Selection of manganese-doped crystals that contain magnesium by change in volume per atom

The objective is to find, among 8 manganese-doped crystals that contain magnesium, a crystal whose change in volume per atom is -1.24 % within 0.07 %. Each candidate is calculated separately with r2SCAN in the unnamed code. The table below lists the distance to the site's neighbours of each candidate, as known from earlier calculations.

| candidate | crystal structure | defect | mean distance to neighbours (Å) |
|---|---|---|---|
| MgSe | zinc blende | Mn-doped, cell of 54 atoms | 2.5532 |
| Mg2Pt | I4/mcm | Mn-doped, cell of 24 atoms | 2.6761 |
| MgZnCd2S4 | P3m1 | Mn-doped, cell of 32 atoms | 2.4593 |
| MgGeO3 | R-3 | Mn-doped, cell of 40 atoms | 2.1635 |
| MgZn4CdO6 | Cm | Mn-doped, cell of 24 atoms | 2.0568 |
| Mg2PN3 | Cmc2_1 | Mn-doped, cell of 48 atoms | 2.1241 |
| CaYMg4 | F-43m | Mn-doped, cell of 24 atoms | 2.9888 |
| MgSiN2 | Pna2_1 | Mn-doped, cell of 32 atoms | 2.1149 |

Within manganese-doped crystals that contain magnesium, earlier results show a smaller change in volume per atom for most of those with a larger distance to the site's neighbours. This serves as a guide in choosing among the candidates. The search begins with Mn-doped MgSe. Its change in volume per atom is calculated as -0.12 %. To lower the result, the next crystal has a larger distance to the site's neighbours: Mn-doped CaYMg4, at 2.9888 Å. Its calculation gives -1.24 %. This is the crystal that was sought, and the search ends.